**Control of mean nearest-neighbour distance in Ga2SeS (P3m1) by biaxial strain in the (0001) plane**

Using PBE+D3(BJ) in GPAW 26.7.0, runs at several settings of the biaxial strain in the (0001) plane are made until the mean nearest-neighbour distance of Ga2SeS (P3m1) lies within 0.0020 Å of 2.3894 Å. The available settings are limited to -4.5, -3, -1.5 and 0 %.

We start at −1.5 %, which gives 2.4046 Å.

It is known that stretching a crystal usually moves its atoms apart. With the value so far too high, the search moves to −3 %, which yields 2.3905 Å.

With this result inside the tolerance, the search is complete after two runs.